# Which pressure gives WSe2 (P6_3/mmc) the mean nearest-neighbour distance I wanted

I searched for the pressure at which the mean nearest-neighbour distance of WSe2 (P6_3/mmc) comes to 2.5226 Å, with a tolerance of 0.0010 Å, running rev-vdW-DF2 in Quantum ESPRESSO. I can only run the calculations at 0, 2, 4 and 6 GPa, so the answer has to come from one of those settings.

At 0 GPa the first calculation gives 2.5437 Å. The result so far is too high, and pressure usually brings the atoms closer together. That points to 2 GPa, and the run there gave 2.5363 Å. From a linear estimate on the last two runs, the target should be at about 5.7 GPa. I went with 6 GPa, the nearest option, and it gives 2.5231 Å. That meets the target within the tolerance, after three runs.